Among 12 crystals of three elements, we look for a band gap of 1.6 eV, within 0.1 eV. The band gap of each candidate is calculated in turn, with MS-B86bl in VASP 6.6.1. The crystal structures were relaxed beforehand with a different method, HSE06. Here are the candidates together with their known mean atomic mass.

| candidate | structure | mean atomic mass (u) |
|---|---|---|
| ZnGeO3 | Pnma | 37.2 |
| Sn2Pb3Se5 | R-3m | 125.4 |
| HgZnTe2 | I-42d | 130.3 |
| Al2AsP | P2_1/m | 40.0 |
| BiFeO3 | R3c | 62.6 |
| Ba2SO | Pnnm | 80.7 |
| Cd2SeS | I-42d | 84.0 |
| Ga2AsP | P2_1/m | 61.3 |
| ZnSiN2 | Pna2_1 | 30.4 |
| MgSiP2 | I-42d | 28.6 |
| Sr2TiO4 | I4/mmm | 41.0 |
| GaSiO3 | P-31m | 29.2 |

Earlier results for crystals of three elements show that those with a higher mean atomic mass mostly have a smaller band gap. We use this to guide the choice.

The search starts at Al2AsP, and the band gap we obtain is 0.7 eV.

To bring the result up, we pick a crystal with a lower mean atomic mass, namely MgSiP2 at 28.6 u. The calculation gives 1.6 eV.

This crystal meets the target of 1.6 eV within the tolerance, so it is the one we were looking for. The search took two runs.